The band gap of SiC (zinc blende) as a function of thickness of a hydrogen-capped film with (110) faces

Calculations with HSE06@PBE in GPAW 26.7.0 serve to establish the thickness of a hydrogen-capped film with (110) faces at which SiC (zinc blende) attains a band gap of 2.76 eV, within 0.05 eV. Geometries were taken from a prior relaxation with PBE. The available runs are restricted to the settings 6.2, 10.8, 15.5 and 20.1 Å.

The initial run is made at 15.5 Å and gives 2.62 eV.

As the value is too low and its dependence on the setting is not yet known, the next run is placed at 10.8 Å. It gives 2.76 eV. This meets the target within the tolerance, and the search is concluded.